A target Young's modulus among crystals of space group I-4m2

We're looking among 13 crystals of space group I-4m2 for one with a Young's modulus of 246.62 GPa, give or take 8.00 GPa. Each candidate is calculated with PBEsol in VASP, one after the other. The table below lists the volume per atom for every candidate, taken from earlier calculations.

```
candidate   volume per atom (Å³)
HfNiRuSi2                 14.108
Al5SbAs2P2                23.043
ThHfSi2O8                 12.018
ZrSiGeSnO8                11.290
Al2GaSb2As                26.844
In5Sb2As3                 30.724
LaYP2O8                   12.745
TiSiO4                    10.062
ZrHfGe2O8                 11.618
Ga2InB2As5                19.679
KLiHgTe2                  30.011
ZrSiO4                    11.409
Mg2Cd3Te5                 33.880
```

So for crystals of space group I-4m2, the earlier results suggest a rule: when the volume per atom is larger, the Young's modulus is mostly lower. We use that to pick candidates.

Let's begin with ThHfSi2O8. Its Young's modulus is 205.92 GPa. The value is below the target, so we move to ZrSiGeSnO8, with its smaller volume per atom of 11.290 Å³. It gives 226.27 GPa. The result is below the target, so we pick a crystal with a smaller volume per atom, namely TiSiO4 at 10.062 Å³, and get 246.56 GPa. That meets the target: TiSiO4 gives 246.56 GPa, after three runs in total.